Crystals of three elements screened for a given Young's modulus

The question was which of 10 crystals of three elements would give a Young's modulus of 205 GPa, with a tolerance of 6 GPa. Candidates were calculated one after the other with LDA in VASP 6.6.1. Earlier calculations had given the volume per atom for every candidate. The values were as follows.

| candidate | structure | volume per atom (Å³) |
|---|---|---|
| Zn2PdRu | Pmm2 | 13.36 |
| Al3As2P | I-4m2 | 21.68 |
| GaInN2 | Pmn2_1 | 12.96 |
| Cd3HgSe4 | P-43m | 27.54 |
| CsK3Cl4 | Im-3m | 26.54 |
| GaAgTe2 | I-42d | 28.95 |
| Al3As2P | Imm2 | 21.68 |
| RhIr3O8 | Cmmm | 10.33 |
| MgZnF4 | Cmmm | 10.76 |
| YAlO3 | R-3 | 10.93 |

Earlier results for crystals of three elements showed that those with a larger volume per atom mostly had a lower Young's modulus, and this guided the choice of candidates.

Zn2PdRu was taken first, and its Young's modulus came out at 197 GPa. The value fell short of the target, so the search turned to a crystal with a smaller volume per atom, GaInN2 at 12.96 Å³. The result was 204 GPa. This was the crystal in question, found after two runs.